The aim of this part of the work was to locate the strain along [010] under uniaxial stress for which the mean nearest-neighbour distance of CoRhAs (Pnma) equals 2.342 Å within a tolerance of 0.001 Å. The calculations were carried out with MACE-MPA-0 in MACE 0.3.16. Since runs are possible only at 0, +1.2, +2.4 and +3.6 %, the answer is restricted to these values.

The search started from 0 %, which gives a value of 2.345 Å. With the first run at the edge of the range giving too high a value, the search could continue in one direction only, and the run at +1.2 % then gave 2.342 Å. This is close enough to the target of 2.342 Å to fall within the tolerance, which ended the search.